A target volume per atom among crystals that contain zinc

The goal is to find, among 11 crystals that contain zinc, one with a volume per atom of 16.0 Å³ to within 0.6 Å³. We compute the volume per atom candidate by candidate, using rev-vdW-DF2 in VASP. What we have to start with is the mean atomic mass of each one:

```json
[
  {"candidate": "ZnO (P4/nmm)", "mean atomic mass (u)": 40.69},
  {"candidate": "ZnCu2GeS4 (I-42m)", "mean atomic mass (u)": 49.17},
  {"candidate": "ZnGeCS (Pmm2)", "mean atomic mass (u)": 45.52},
  {"candidate": "ZnSnSe2 (Imma)", "mean atomic mass (u)": 85.51},
  {"candidate": "Cu2ZnSnS4 (P4mm)", "mean atomic mass (u)": 54.93},
  {"candidate": "ZnPbBiBr (P-6m2)", "mean atomic mass (u)": 140.37},
  {"candidate": "ZnSnTeSe (R3m)", "mean atomic mass (u)": 97.67},
  {"candidate": "ZnCdSn2O4 (Imm2)", "mean atomic mass (u)": 59.90},
  {"candidate": "ZnAl2GeO6 (P-6m2)", "mean atomic mass (u)": 28.80},
  {"candidate": "ZnSnO2 (Pmma)", "mean atomic mass (u)": 54.02},
  {"candidate": "ZnGeO2 (Cm)", "mean atomic mass (u)": 42.50}
]
```

Earlier results for crystals that contain zinc show that those with a higher mean atomic mass mostly have a larger volume per atom, so we use that to choose.

1. Our first calculation is for ZnCdSn2O4, which comes to 17.1 Å³.
2. The result exceeds the target, and the search turns to a lower mean atomic mass. The choice is ZnSnO2, at 54.02 u, which yields 18.1 Å³.
3. That didn't go as expected. With ZnSnO2 we landed further from the target, so clearly the mean atomic mass isn't all that matters. Because the result is too high, a candidate with a lower mean atomic mass followed, namely ZnGeCS with 45.52 u. The calculated value is 15.8 Å³.

That matches 16.0 Å³, so the search ends here after three runs.